Calculations with VASP at the PBEsol level are used to find the biaxial strain in the (0001) plane at which Ta3Nb5N8 (P3m1) has a strain normal to the plane of -0.491 % ± 0.100 %. The data set contains runs at -3, -1.5, +1.5 and +3 % and at no other settings.

At +3 %, the first calculation yields -0.998 %.

Value so far: too low. Physically, a crystal that is stretched in a plane usually gets thinner across it. The search therefore moves to +1.5 %, with the result -0.524 %.

This is within the tolerance, and the search ends.